### Identifying a crystal with a specified formation energy among crystals that contain aluminium

Which of 15 crystals that contain aluminium has a formation energy of -0.434 eV/atom, to within 0.100 eV/atom? To answer this, candidates are calculated one after another with PBE+U, using VASP.

Earlier calculations give the following values of the volume per atom for the candidates.

```
candidate,structure,volume per atom (Å³)
Eu6Al4Pt13,Im-3m,20.0
Ba6Gd2Al4O15,C2,16.3
AlInCo4O7,P6_3/mmc,11.9
Sr2AlNiO5,Ima2,13.4
Ca2EuAl3Si3,P6_3/mmc,22.8
GdAlGa6In3,R-3c,22.9
EuAlCo4,P6/mmm,14.9
Gd3Zr2AlSn3,P6_3/mcm,25.1
Ca2Al3CoO8,P2_1,13.4
RbAlCoF6,Imma,14.8
Eu4AlTl,F-43m,36.4
KAl8Fe3O17,Cm,11.5
GdAlPt,Pnma,20.3
BaGdAl3Au,Fddd,25.4
CrAlCdO4,Imma,11.4
```

Among crystals that contain aluminium, earlier results indicate that a larger volume per atom mostly goes with a higher formation energy. The selection of candidates is guided accordingly.

The first candidate is Eu4AlTl, whose formation energy comes out as -0.197 eV/atom.

The last result is too high, so a crystal with a smaller volume per atom was taken next: BaGdAl3Au, with a volume per atom of 25.4 Å³. It gave -0.406 eV/atom.

This crystal is therefore the one sought, and the search is concluded after two runs.